**Searching over the strain along [010] under uniaxial stress for a target density in B3PN2 (Cm)**

In this example we ask at which strain along [010] under uniaxial stress the density of B3PN2 (Cm) reaches 3.26 g/cm³, within 0.01 g/cm³. We answer the question with calculations using GFN1-xTB in tblite. The calculations can be carried out only at the following settings: -2.4, -1.2, 0, +1.2 and +2.4 %.

The first run, at 0 %, gives 3.23 g/cm³. The value so far is too low. We know that stretching a crystal usually lowers its density, so the next setting to try is −1.2 %. It gives 3.26 g/cm³. With this result the target is met within the tolerance. In total the search required two runs.